Goal: a melting point of 1354 K for LiCl (rock salt), within 60 K, by choosing the pressure. Method: r2SCAN, run in VASP 6.6.1. Melting points come from a machine-learned potential, with a correction to r2SCAN. Runs are available only at 0, 3, 6 and 12 GPa.

At 0 GPa, the first run yields 829 K.

The search starts at the edge of the range of settings. That first value is already too low. So every remaining candidate lies on one side. Next comes 3 GPa. The result is 1359 K. This falls within the tolerance. No further runs are needed.